Finding the strain along [1-100] under uniaxial stress that gives AlGa5P6 (P3m1) a chosen mean nearest-neighbour distance

The aim is to find the strain along [1-100] under uniaxial stress at which AlGa5P6 (P3m1) has a mean nearest-neighbour distance of 2.3840 Å, within 0.0006 Å. The runs use PBE in VASP. Calculations are available only at -1, -0.5, 0, +0.5 and +1 %.

The search starts at 0 %. This gives 2.3807 Å. The result so far was too low. Since stretching a crystal usually moves its atoms apart, the next run used +0.5 %. It gave 2.3823 Å.

By a linear estimate, the target lies at about +1.03 %. The run is made at +1 %, the nearest possible setting. It yields 2.3839 Å. The value is within the tolerance of the target, so the search stopped.